Which of the crystals with the cubic perovskite structure has the wanted band gap

Candidates are 16 crystals with the cubic perovskite structure. Want band gap at 8.62 eV, within 0.30 eV. HSE06 in the unnamed code, one at a time.

Each candidate's mean atomic mass is already available. Here it is.

| candidate | mean atomic mass (u) |
|---|---|
| CsHgCl3 | 88.0 |
| CsSnBr3 | 98.3 |
| BaZrO3 | 55.3 |
| CsPbCl3 | 89.3 |
| KMgF3 | 24.1 |
| KTaO3 | 53.6 |
| TlCdF3 | 74.8 |
| KZnF3 | 32.3 |
| PbTiO3 | 60.6 |
| NaCaI3 | 88.8 |
| TlMnCl3 | 73.1 |
| KBaI3 | 111.4 |
| RbZnF3 | 41.6 |
| RbMnF3 | 39.5 |
| CsCdF3 | 60.5 |
| CsPbI3 | 144.2 |

Earlier results on crystals with the cubic perovskite structure: as the mean atomic mass rises, the band gap mostly falls. A higher mean atomic mass usually means a smaller band gap. This guides which candidate to try.

First calculation, TlCdF3: 5.43 eV. This is below the target, so a crystal with a lower mean atomic mass is next: KMgF3, with 24.1 u. It gives 9.55 eV. Linear estimate: mean atomic mass near 35.5 u. Nearest remaining candidate is KZnF3, at 32.3 u. Got 6.28 eV. Search stopped. The results so far and the search rule say the wanted crystal should have a mean atomic mass between 24.1 u and 32.3 u. No untried candidate falls in that range. Closest result: KMgF3, with 9.55 eV.